Searching crystals that contain aluminium for a target Young's modulus

We search 15 crystals that contain aluminium for a Young's modulus of 119.60 GPa, within 10.00 GPa, calculating one candidate at a time with PET-OMAD-S in UPET.

Here is the volume per atom for each candidate, taken from earlier calculations.

| candidate | structure | volume per atom (Å³) |
|---|---|---|
| AlIn4SbAs2P2 | C2 | 26.90 |
| AlNiCu | Imm2 | 11.71 |
| Al2GaIn3N6 | P3m1 | 13.10 |
| Ti3Al | Cu3Au type | 16.10 |
| YScAl2N4 | R-3m | 10.47 |
| Al5SbAsP3 | Pm | 22.44 |
| Al3GaSb2As2 | Fmm2 | 25.83 |
| Sc4AlGaN6 | C2 | 10.42 |
| Al4InSb5 | R3m | 30.15 |
| AlCu | P4/mmm | 12.98 |
| Al2CuAg | P-6m2 | 14.75 |
| Al2In2SbAs2P | C2 | 26.05 |
| Al2CuAg | R3m | 14.96 |
| Al2InN3 | P3m1 | 12.08 |
| Ta2Al5Ag | P4/mmm | 16.05 |

We lean on a trend from earlier results. In crystals that contain aluminium, the ones with a larger volume per atom mostly show a lower Young's modulus, and that tells us where to look.

1. We begin with Ta2Al5Ag and get 185.51 GPa.
2. That is too high, so we pick a crystal with a larger volume per atom: Al5SbAsP3, at 22.44 Å³, which gives 92.03 GPa.
3. That lands too low. We choose Ti3Al, which has a smaller volume per atom of 16.10 Å³, and get 117.64 GPa.

That matches what we want, so this crystal is our answer.